## Screening crystals that contain aluminium by effective electron mass

This search uses r2SCAN in VASP 6.6.1 to calculate the effective electron mass of 15 crystals that contain aluminium, one at a time, until one comes to 0.167 mₑ within 0.030 mₑ.

Each candidate's band gap is available from earlier work, summarised here:

\begin{tabular}{lr}
\hline
candidate & band gap (eV) \\
\hline
ScAl4Ga2InP8 (Pm) & 1.39 \\
Al2GaSb3 (I-4m2) & 1.04 \\
ScZn2Al2InO8 (C2/m) & 3.35 \\
AlBiO3 (P-3m1) & 1.91 \\
AlCuS2 (R-3m) & 1.80 \\
BaZrAl2O6 (P2\_1/c) & 4.62 \\
Al3As2P (P3m1) & 1.73 \\
Mg2AlAgS4 (Ama2) & 1.97 \\
Sc3AlInN5 (Imm2) & 1.25 \\
ScAlIn2N4 (P2/m) & 1.42 \\
Al2Cu2TeSeS2 (P1) & 1.67 \\
HfZnAl2N4 (Pm) & 2.94 \\
Al2Ga2InAs5 (Cm) & 1.28 \\
AlGaCu2Te4 (Pc) & 0.88 \\
CaHfAl2O6 (R32) & 4.53 \\
\hline
\end{tabular}

Previous results for crystals that contain aluminium point to a simple pattern. Where the band gap is larger, the effective electron mass is mostly larger as well, and the search follows that. Candidate one is AlGaCu2Te4, and it gives 0.116 mₑ. Since the value falls short, we turn to Al2GaSb3, with a larger band gap of 1.04 eV. The result is 0.112 mₑ. Contrary to the rule of thumb, Al2GaSb3 moved the result away from the target. Other factors besides band gap are at work, so the search continues. Since the value falls short, we turn to Al2Ga2InAs5, with a larger band gap of 1.28 eV. The result is 0.081 mₑ. Against the rule of thumb, Al2Ga2InAs5 took the result further from the target. Clearly band gap is not the whole story, and we continue. Since the value falls short, we turn to Al3As2P, with a larger band gap of 1.73 eV. The result is 0.324 mₑ. A straight line through the last two results puts the target at a band gap of about 1.44 eV. Of the crystals left, ScAlIn2N4 comes nearest, at 1.42 eV, and gives 0.180 mₑ. This crystal meets the target, so the search is done.